Searching cadmium-doped crystals for a chosen change in volume per atom

This example searches 10 cadmium-doped crystals for a change in volume per atom of 1.66 %, within 0.10 %. Using VASP with PBEsol, we calculate the candidates one by one. Each candidate's distance to the site's neighbours has been calculated before, and the values are summarised below.

| candidate | crystal structure | defect | mean distance to neighbours (Å) |
|---|---|---|---|
| Y2InN3 | I4/mmm | Cd-doped, cell of 30 atoms | 2.492 |
| AlN | wurtzite | Cd-doped, cell of 36 atoms | 2.164 |
| GaInAs2 | Cm | Cd-doped, cell of 24 atoms | 2.595 |
| In4As3P | P-4m2 | Cd-doped, cell of 32 atoms | 2.586 |
| ZnSnO3 | R-3 | Cd-doped, cell of 40 atoms | 2.285 |
| TiAl6W | C2/m | Cd-doped, cell of 24 atoms | 2.826 |
| AlGaInP3 | P3m1 | Cd-doped, cell of 24 atoms | 2.498 |
| Mg4ZnO5 | R-3m | Cd-doped, cell of 40 atoms | 2.238 |
| MgZn3O4 | P3m1 | Cd-doped, cell of 32 atoms | 2.154 |
| Cu3SbS4 | I-42m | Cd-doped, cell of 32 atoms | 2.506 |

Since earlier results for cadmium-doped crystals show that a larger distance to the site's neighbours mostly goes with a smaller change in volume per atom, we can use the distance to the site's neighbours to guide the choice. Our first choice is Cd-doped GaInAs2, and its change in volume per atom turns out to be -0.66 %. As the value falls short of the target, a crystal with a smaller distance to the site's neighbours is chosen next. This is Cd-doped Mg4ZnO5, at 2.238 Å, and the result is 2.30 %. A linear estimate from the two most recent results suggests a distance to the site's neighbours of roughly 2.315 Å. The closest candidate left is Cd-doped ZnSnO3, at 2.285 Å, which yields 1.76 %. With 1.76 %, Cd-doped ZnSnO3 reaches the target of 1.66 %, after three runs in all.